Exercise: which of 10 crystals of space group P1 has a band gap of 4.1 eV, within 0.1 eV? The band gap is calculated with PBEsol in VASP, one candidate at a time. The table below lists the mean atomic mass of each candidate, known in advance.

```
candidate,mean atomic mass (u)
Sc3AlGa4O12,32
Zn6AlGa2BN8,38
Te5Se,119
Li2H6SeSO10,15
Zr3HfS8,59
Al2Ga4As5P,62
Fe4Sb3AsS4,66
Na2ZnSnO4,37
Li2Sb2SeS3,54
AlGa3Te2Se2S2,71
```

Guide: in earlier results for crystals of space group P1, the band gap is mostly smaller where the mean atomic mass is higher.

Calculating Fe4Sb3AsS4 first yields a band gap of 0.5 eV. Since the value is too low, Li2H6SeSO10 follows, its mean atomic mass being lower at 15 u. It yields 4.1 eV. This is the crystal sought, found after two runs.